Which of these 10 crystals of space group R-3m has a maximum zone-centre phonon frequency without LO shift of 172.8 cm⁻¹, within 20.0 cm⁻¹? I calculated the maximum zone-centre phonon frequency without LO shift one candidate at a time with PBE in VASP 6.6.1. Here is the mean nearest-neighbour distance for each candidate, taken from earlier calculations.

| candidate | mean nearest-neighbour distance (Å) |
|---|---|
| Ge2SeS | 2.7556 |
| NaLuO2 | 2.3271 |
| HfSi5N8 | 1.8523 |
| NaLi6BiO6 | 2.0332 |
| Cs2Rb2PI | 3.5621 |
| Sr2BrN | 2.8080 |
| Li4BrCl3 | 2.6080 |
| GeSnS2 | 2.7887 |
| YSc4N5 | 2.2902 |
| NaInF4 | 2.2085 |

Guide for the choice: in earlier results for crystals of space group R-3m, those with a larger mean nearest-neighbour distance mostly have a lower maximum zone-centre phonon frequency without LO shift. Starting with YSc4N5, the calculated maximum zone-centre phonon frequency without LO shift is 612.3 cm⁻¹. Too high. Going to a larger mean nearest-neighbour distance, I picked Cs2Rb2PI (3.5621 Å), which gives 164.1 cm⁻¹. That matches the target of 172.8 cm⁻¹, and the search is done after two runs.